# The mean nearest-neighbour distance of crystals of three elements and the selection of a candidate

To find which of 15 crystals of three elements reaches a mean nearest-neighbour distance of 1.864 Å within 0.040 Å, the candidates are calculated one by one with LDA in GPAW 26.7.0.

The mean atomic mass is already known for every candidate and is listed below.

| candidate | structure | mean atomic mass (u) |
|---|---|---|
| MnZn2Ni | P4/mmm | 61 |
| Mg2AsBr | R3m | 51 |
| Al2HgC2 | P-3m1 | 56 |
| ZrGeO4 | P-4m2 | 38 |
| Al2GaN3 | I-4m2 | 28 |
| Ta2Nb4C3 | P-3m1 | 86 |
| HfTaC2 | P4/mmm | 96 |
| Cu3AgO2 | Cmce | 55 |
| TlBiS2 | R-3m | 119 |
| Mg3HgTe4 | P-43m | 98 |
| In4As3N | Pmm2 | 87 |
| Hf2AsC | R-3m | 111 |
| CsW2O6 | Fd-3m | 66 |
| SnPbSe2 | Pmm2 | 121 |
| TiNbMo2 | Cmmm | 83 |

Within crystals of three elements, earlier results show that the mean nearest-neighbour distance is mostly larger where the mean atomic mass is higher. This tendency guides the selection.

1. With SnPbSe2 as the first candidate, the result is 2.955 Å.
2. Too high a result points to a lower mean atomic mass, and Al2GaN3, at 28 u, is calculated next, yielding 1.895 Å.

With this result inside the tolerance, the search among crystals ends after two runs.